Adjustment of strain along [11-20] under uniaxial stress to meet a density specification for Mg2IBr3 (P3m1)

The task is to locate the strain along [11-20] under uniaxial stress at which Mg2IBr3 (P3m1) reaches a density of 4.030 g/cm³, with a tolerance of 0.005 g/cm³. Calculations were done with PBE+D3(BJ) in VASP. Only the following settings can be checked: -1.5, 0, +1.5 and +3 %.

A first calculation at 0 % returns 4.090 g/cm³.

The value so far is too high. Since stretching a crystal usually lowers its density, the next run moves to +3 %, which gives 4.030 g/cm³. The result meets the target (4.030 g/cm³) within tolerance. Search complete.